This page follows a search among 10 crystals that contain magnesium for a minimum direct gap of 4.8 eV, within 0.1 eV. Each candidate gets its own PBEsol0 calculation in VASP 6.6.1. The crystal structures used here are relaxed beforehand with PBEsol.

The table lists the mean atomic mass of each candidate, which is already known.

| candidate | structure | mean atomic mass (u) |
|---|---|---|
| Mg2Hg3Te5 | Imm2 | 128.8 |
| RbMgHBr2 | Pmmm | 54.1 |
| MgSc2SnO6 | P-6m2 | 32.9 |
| Mg2TiGeO6 | R3 | 26.5 |
| MgAgHBr2 | P2/m | 58.6 |
| Mg2HfTiO6 | R3 | 37.1 |
| MgGeO3 | R-3 | 29.0 |
| Mg2ZnTe3 | I-4m2 | 82.8 |
| MgCuHBr2 | P2/m | 49.7 |
| Mg2Zn2SeS3 | P3m1 | 44.3 |

Earlier results for crystals that contain magnesium show that those with a higher mean atomic mass mostly have a smaller minimum direct gap. We use this to guide the choice.

For Mg2Hg3Te5, the first candidate, we get 1.6 eV. The result is too low. Next comes MgAgHBr2, whose mean atomic mass is lower at 58.6 u, and it yields 4.8 eV. So this crystal is the one we look for, found after two runs.